Among 12 crystals of space group P2_1/c, we seek a band gap of 3.6 eV, allowing a deviation of 0.1 eV. Calculations with r2SCAN in VASP proceed one candidate at a time.

The table below lists the formation energy for every candidate, taken from earlier calculations.

```
candidate,formation energy (eV/atom)
HgP4,0.0214
Mg3WO6,-2.7601
YScAl2O6,-3.4192
K2SnI6,-1.1495
K2GeBr6,-1.3428
Al4RuOs,-0.6055
HgP2,0.0183
SrVN2,-1.3125
TiRuO4,-2.2265
FeAsSe,-0.2179
SrSnS2,-1.4872
BaSnS2,-1.5102
```

The choice of the next candidate follows a trend seen in earlier results for crystals of space group P2_1/c: a higher formation energy mostly comes with a smaller band gap.

1. For FeAsSe, our first candidate, the calculation yields 0.5 eV.
2. The value lies below the target. We therefore choose Mg3WO6, with a lower formation energy of -2.7601 eV/atom, and obtain 3.6 eV.

With this crystal the search reaches its goal. It takes two runs in all.